### Matching a set band gap within crystals of three elements

Among 11 crystals of three elements, the search looks for a band gap of 1.932 eV, within 0.100 eV. Each candidate receives its own calculation with PBEsol in SIESTA. The geometries rest on a prior relaxation with PBE, a different method from the one used for the values.

The candidates and their known mean atomic masses are as follows.

<table>
<tr><th>candidate</th><th>structure</th><th>mean atomic mass (u)</th></tr>
<tr><td>Zr2TiO6</td><td>P-3m1</td><td>36.3</td></tr>
<tr><td>Co3Pt2Mo5</td><td>P4/mmm</td><td>104.7</td></tr>
<tr><td>ScTaC2</td><td>R-3m</td><td>62.5</td></tr>
<tr><td>Si8GeSn</td><td>R3m</td><td>41.6</td></tr>
<tr><td>AlBiO4</td><td>P3_121</td><td>50.0</td></tr>
<tr><td>GaAlN2</td><td>F-43m</td><td>31.2</td></tr>
<tr><td>GaInAs2</td><td>C2</td><td>83.6</td></tr>
<tr><td>Sr4HfO6</td><td>R-3c</td><td>56.8</td></tr>
<tr><td>SiCO4</td><td>C222_1</td><td>17.3</td></tr>
<tr><td>Si3C3N8</td><td>R3</td><td>16.6</td></tr>
<tr><td>Fe4Ni3Pt</td><td>C2/m</td><td>74.3</td></tr>
</table>

Among crystals of three elements, a higher mean atomic mass mostly goes with a smaller band gap, according to earlier results. The search uses this to choose candidates.

The first candidate is Si8GeSn. Its band gap is 0.000 eV. Since the value lies below the target, the search picks SiCO4, whose mean atomic mass of 17.3 u is lower. It gives 6.376 eV. A straight line through the last two results reaches the target at a mean atomic mass near 34.2 u. Nearest among those left is Zr2TiO6 (36.3 u), with a result of 1.862 eV. This crystal is the one the search looks for, so the search stops here.